A screen of palladium-doped crystals that contain oxygen for a target change in volume per atom

Using PBE in VASP 6.6.1, we went through 10 palladium-doped crystals that contain oxygen one candidate at a time, looking for one with a change in volume per atom of -1.66 %, within 0.20 %. For reference, the table below lists the distance to the site's neighbours of each candidate, taken from earlier calculations.

<table>
<tr><th>candidate</th><th>crystal structure</th><th>defect</th><th>mean distance to neighbours (Å)</th></tr>
<tr><td>HfO2</td><td>I4_1/amd</td><td>Pd-doped, cell of 30 atoms</td><td>2.04</td></tr>
<tr><td>Ba2CaIrO6</td><td>Fm-3m</td><td>Pd-doped, cell of 40 atoms</td><td>2.01</td></tr>
<tr><td>Zr3HfO8</td><td>Immm</td><td>Pd-doped, cell of 24 atoms</td><td>2.06</td></tr>
<tr><td>HfTiO4</td><td>Pmma</td><td>Pd-doped, cell of 24 atoms</td><td>2.03</td></tr>
<tr><td>TiO2</td><td>Pnma</td><td>Pd-doped, cell of 24 atoms</td><td>1.96</td></tr>
<tr><td>Li2TaNbO6</td><td>R3</td><td>Pd-doped, cell of 40 atoms</td><td>2.35</td></tr>
<tr><td>SnO2</td><td>I4_1/amd</td><td>Pd-doped, cell of 30 atoms</td><td>2.04</td></tr>
<tr><td>Li2HfWO6</td><td>R3</td><td>Pd-doped, cell of 40 atoms</td><td>2.23</td></tr>
<tr><td>ZrO2</td><td>Pnma</td><td>Pd-doped, cell of 24 atoms</td><td>1.98</td></tr>
<tr><td>SiGeO4</td><td>Cmmm</td><td>Pd-doped, cell of 24 atoms</td><td>1.97</td></tr>
</table>

We are guided by earlier results for palladium-doped crystals that contain oxygen, in which a larger distance to the site's neighbours mostly came with a larger change in volume per atom. The first candidate is Pd-doped ZrO2, with a change in volume per atom of -3.88 %. Being below the target, this calls for a candidate with a larger distance to the site's neighbours. Pd-doped Zr3HfO8, at 2.06 Å, gives -1.75 %. The result falls within the tolerance, so this is the crystal the search was after.